This search concerns CaGa2 (P6/mmm) and its work function. The target is 3.450 eV, with a tolerance of 0.030 eV. The setting to vary is the thickness of a film with (11-20) faces, and the runs use PBEsol in VASP. The crystal structures had been relaxed beforehand with a different method, PBE. We can run calculations at the following settings only: 4.3, 6.5, 8.6 and 10.8 Å.

The first setting tried is 6.5 Å. The calculation gives 3.941 eV. The value so far is too high. The direction of change is not yet known. A run at 10.8 Å is made to find it. It gives 4.035 eV. The value moved away from the target. We therefore try 4.3 Å, in the opposite direction. This gives 3.459 eV. This is within the tolerance of the target. The search stops here.